Locating a crystal with a set effective hole mass among crystals of three elements

Among 12 crystals of three elements, one with an effective hole mass of 0.245 mₑ (tolerance 0.040 mₑ) is sought. Candidates are calculated one by one using r2SCAN in the unnamed code.

Table of minimum direct gaps for all candidates, taken from earlier calculations:

```
candidate     structure  minimum direct gap (eV)
YAl4N5           I4/mmm                    1.157
Na5LiS6            Amm2                    2.004
TiSi3C4            P3m1                    1.608
Al2AsP            P-4m2                    1.818
TaVO5                Pm                    1.720
RbAgSe     half-Heusler                    0.796
Zn5CdTe6           P31m                    1.647
Al2Se2S            Imm2                    2.745
HfSiO4            P-3m1                    4.356
MgHg2S3            Imm2                    0.943
ThIn4C4            I4/m                    0.855
Al2GaP3            P3m1                    2.528
```

In earlier results for crystals of three elements, minimum direct gaps and effective hole masses mostly moved in the same direction: a larger minimum direct gap, a larger effective hole mass. This trend guides the selection here. Starting with Al2Se2S, the calculated effective hole mass is 1.251 mₑ. Too high. Moving to a smaller minimum direct gap, MgHg2S3 (0.943 eV) is calculated and yields 0.304 mₑ. A straight line through the two latest points meets the target near a minimum direct gap of 0.831 eV, so ThIn4C4 (0.855 eV) is chosen. Result: 0.265 mₑ. That matches the target of 0.245 mₑ, so this crystal is the one sought. The search is complete after three runs.